PBE calculations with CP2K locate the biaxial strain in the (001) plane giving Hf2NiCu (Amm2) a volume per atom of 16.91 Å³ (tolerance 0.02 Å³). Calculations are available only at -1, -0.5, 0, +0.5 and +1 %.

Starting at 0 % gives 16.74 Å³. The current value is too low, and stretching a crystal usually gives it more volume. The search therefore moves to +1 %, with 16.90 Å³. This is within tolerance, and the search ends.